Adjusting the share of P replaced by N to set the lattice parameter a of AlGa2InP4 (P-42m)

For AlGa2InP4 (P-42m), the question is which share of P replaced by N brings the lattice parameter a to 5.3137 Å, within 0.0400 Å. Runs with PBEsol in VASP settle it. For this question the available settings are 0, 25, 50 and 75 %, and the answer must be drawn from among them.

The first run, at 0 %, gives 5.5463 Å.

The first run used a setting at one end of the available range, and its value came out too high. Only the settings on one side of it therefore remain, and the next is 25 %, which gives 5.3001 Å. That is within the tolerance, and the search stops here.